Which of the crystals that contain ruthenium comes closest to the wanted band gap

The goal is a crystal with a band gap of 0.62 eV, within 0.10 eV, from among 12 crystals that contain ruthenium. Each candidate is computed separately using G0W0@PBE in VASP. Prior to the calculations, each structure was relaxed using PBEsol.

For all candidates, the mean atomic mass is known in advance. The values are as follows.

| candidate | mean atomic mass (u) |
|---|---|
| Mg2RuH6 (Fm-3m) | 17 |
| Ca2RuH6 (Fm-3m) | 21 |
| NbRuSb (half-Heusler) | 105 |
| Fe3RuC4 (R3) | 40 |
| ZrRuN2 (R-3m) | 55 |
| Ba2RuH6 (Fm-3m) | 42 |
| RuAs2 (Pnnm) | 84 |
| RuSO (Pmn2_1) | 50 |
| RuSe2 (Pnnm) | 86 |
| Sr2RuH6 (Fm-3m) | 31 |
| MnRu (CsCl type) | 78 |
| RuGe (zinc blende) | 87 |

Among crystals that contain ruthenium, a higher mean atomic mass has mostly gone with a smaller band gap in earlier results. The choice of candidates follows this.

The first candidate is Ca2RuH6. Its band gap comes out as 3.86 eV. Since the value is too high, the search moves to a higher mean atomic mass. RuAs2, with 84 u, gives 0.81 eV. A straight line through the two most recent points reaches the target at a mean atomic mass of roughly 88 u. The nearest candidate left is RuGe, at 87 u, and its result is 0.42 eV. A value below the target calls for a lower mean atomic mass. The choice is RuSe2, whose mean atomic mass is 86 u, and its result is 0.59 eV. This is the crystal sought. The search ends after four runs.